Take WMo3S8 (P-6m2). Which biaxial strain in the (0001) plane gives it a mean nearest-neighbour distance of 2.3976 Å, to within 0.0007 Å? We'll find out by running PBE+D3(BJ) in VASP 6.6.1. Runs are possible at -1, -0.5, 0, +0.5 and +1 %. That's the full list.

The first run is at 0 %, and it gives 2.4008 Å. Our value is too high. Because stretching a crystal usually moves its atoms apart, the next step is -0.5 %. It gives 2.3975 Å. That is within the tolerance. We stop here. Between the runs, an interpolation puts exactly 2.3976 Å near -0.485 %.